Controlling the volume per atom of Ge3Sn (P-4m2) by biaxial strain in the (100) plane

At what biaxial strain in the (100) plane does the volume per atom of Ge3Sn (P-4m2) reach 27.686 Å³ within 0.060 Å³? Runs with optB88-vdW in VASP settle this. Calculations are available only at -1, 0, +1 and +2 %, so the answer must be chosen from these settings.

The search begins at 0 % with a value of 27.258 Å³. Because stretching a crystal usually gives it more volume, a value that is too low calls for a move to +1 %. That setting gives 27.652 Å³. The result is within the tolerance, which ends the search after two runs.